## Finding the share of K replaced by Rb that gives K3Cr2AgO8 (P-3m1) the wanted lattice parameter a

We look for the share of K replaced by Rb that gives K3Cr2AgO8 (P-3m1) a lattice parameter a of 6.04 Å, within 0.01 Å, using MACE-MPA-0 calculations in MACE. The settings that can be run are 0, 33.3, 66.7 and 100 %, and nothing in between.

A first calculation at 100 % yields 6.14 Å.

Since the starting setting was an extreme one and its result came out too high, the search can only move in one direction. Trying 33.3 % gives 6.04 Å. The target of 6.04 Å is now met within the tolerance, and the search is complete.